# Which of the crystals that contain nitrogen has the wanted band gap?

Here the question was which of 9 crystals that contain nitrogen reaches a band gap of 1.012 eV, to within 0.050 eV. The candidates were done one after another with PBEsol in Quantum ESPRESSO.

For each candidate, the mean atomic mass is already known, as listed below.

| candidate | structure | mean atomic mass (u) |
|---|---|---|
| YGaN2 | Pmc2_1 | 46.7 |
| Zr3Sn3N8 | Imm2 | 53.0 |
| Ga3AlN4 | Pmm2 | 36.5 |
| HfMoN2 | P3m1 | 75.6 |
| In5C3N | P6_3mc | 69.3 |
| YSc3GaN5 | R3m | 36.4 |
| YAl2InN4 | Pmm2 | 39.2 |
| ZrHfNb4N6 | C2/m | 60.4 |
| Cd2NF | R-3m | 64.5 |

Among crystals that contain nitrogen, a higher mean atomic mass has mostly gone with a smaller band gap in earlier results. I used that to guide the choice. Starting with YAl2InN4, the calculated band gap is 1.218 eV. That is too high, so the next candidate should have a higher mean atomic mass: YGaN2, with a mean atomic mass of 46.7 u. It gives 1.198 eV. Too high, so the next choice is a crystal whose mean atomic mass is higher. That is Zr3Sn3N8, at 53.0 u, and it comes out at 1.009 eV. This crystal is the answer, since its result is within the tolerance of the target.